Searching point defects in crystals that contain germanium for a target gap between filled and empty levels

Among 12 point defects in crystals that contain germanium, we search for a gap between filled and empty levels of 3.04 eV, with a tolerance of 0.10 eV. The gap between filled and empty levels is calculated for one candidate after another, with HSE06 in the unnamed code.

The following table gives the distance to the site's neighbours of every candidate, taken from earlier calculations.

```
candidate   crystal structure                      defect  mean distance to neighbours (Å)
CuIrGeS4                 Imma  Si-doped, cell of 28 atoms                            2.324
CuGe2As3                   Cc  Al-doped, cell of 36 atoms                            2.456
BaGeB2O6                  R-3                      25% Al                            1.764
GeO2                   rutile                    12.5% Pb                            2.078
ZnGeSb2                 I-42d  Al-doped, cell of 32 atoms                            2.688
MgGeP2                  I-42d                      25% Pb                            2.570
SiGe9                     I-4  Sn-doped, cell of 40 atoms                            2.593
ZnCu2GeSe4              I-42m  Sb-doped, cell of 32 atoms                            2.568
CaTiGeO5                 C2/c  Pb-doped, cell of 32 atoms                            2.012
Na2Ge3P3                 C2/m  Sn-doped, cell of 48 atoms                            2.718
Ga4GeO8                  C2/m                     6.25% S                            2.236
ZnCu2GeS4              Pmn2_1                    12.5% Ga                            2.314
```

I used a trend from earlier results for point defects in crystals that contain germanium. In these, a larger distance to the site's neighbours mostly comes with a smaller gap between filled and empty levels.

1. First we calculate Sn-doped SiGe9. It gives 0.79 eV.
2. This is too low. So we pick a crystal with a smaller distance to the site's neighbours: Ga4GeO8 with 6.25% S, with 2.236 Å. It gives 3.14 eV.

It meets the target within the tolerance. The search needed two runs to find this crystal.